Screening crystals of four elements for a target density

Among 16 crystals of four elements, we look for one whose density is 4.33 g/cm³, give or take 0.20 g/cm³, using TM in VASP to calculate one candidate after another.

The mean atomic mass of every candidate is already known and listed below.

```
candidate,structure,mean atomic mass (u)
Ba2ZrTiO6,Fm-3m,50.97
Ga2CuPS2,I-4m2,49.68
SrTiGaIr,F-43m,99.36
Ba2ScTaO6,Fm-3m,59.66
Ba2ZrTiSe6,Fm-3m,88.76
Ca2ZrTiO6,P4/mmm,31.52
GaSiCN,P3m1,30.96
KLiNb2O6,R3,32.78
La2MgHfO6,R-3,57.66
SrMnWO6,P312,46.93
ZrMo3CN3,Amm2,54.14
NiCuAu2Sn2,Immm,125.60
Al2GaAs2P,Imm2,50.75
La4SnPb3O4,I4mm,113.33
SrMnSeO6,P312,35.28
Sc2AlInN4,Cmmm,35.97
```

A pattern from earlier results for crystals of four elements helps here: those whose mean atomic mass is higher mostly have a density that is higher.

First up is SrTiGaIr, which gives 9.28 g/cm³. Since the result is too high, the search turns to KLiNb2O6, whose mean atomic mass is lower at 32.78 u. Its result is 4.39 g/cm³. This crystal meets the target, and the search stops here.